Our goal: tune the share of Cu replaced by Ag until the volume per atom of Cu2O (Pn-3m) comes to 17.15 Å³, to within 0.30 Å³. Each run is a PBE calculation done in the unnamed plane-wave code. The list of possible settings is short: 0, 25, 50, 75 and 100 %. Nothing outside that list can be run.

The first run is at 0 %, and it gives 13.24 Å³. Starting at the edge of the available settings gave a value below what we want. Nothing lies past that edge, so the search can only continue inward, with 50 %. That run gives 15.81 Å³. A straight line through the last two runs reaches the target at about 76 %. The nearest setting we can use is 75 %, and it gives 17.21 Å³. That falls within the tolerance, so we are done.

The table below lists every run from this section, in the order we ran them.

```
share replaced (%)	volume per atom (Å³)
0	13.24
50	15.81
75	17.21
```